The aim is to find, among 10 crystals that contain thallium, one with a static permittivity of 21.6, give or take 0.7. Candidates are calculated one by one with PBE in Quantum ESPRESSO.

Earlier calculations already give the minimum direct gap of each candidate:

```
candidate           minimum direct gap (eV)
TlCl (zinc blende)                      3.3
NaTiTlF6 (F-43m)                        3.8
TlBr (zinc blende)                      3.1
NbTl3Se4 (I-43m)                        2.1
ScTlS2 (P6_3/mmc)                       1.7
TlF (zinc blende)                       3.2
TlI (zinc blende)                       2.8
VTl3Se4 (I-43m)                         1.6
TlCl (Cmcm)                             2.6
TlCl (rock salt)                        2.5
```

Among crystals that contain thallium, a larger minimum direct gap has mostly gone with a lower static permittivity in earlier results. That is used here to pick candidates.

We start with TlCl (rock salt). Its static permittivity comes out at 23.7.

That is too high, so a crystal with a larger minimum direct gap is next: TlCl (Cmcm), whose minimum direct gap is 2.6 eV. It gives 21.2.

This crystal fits the target, and the search ends here.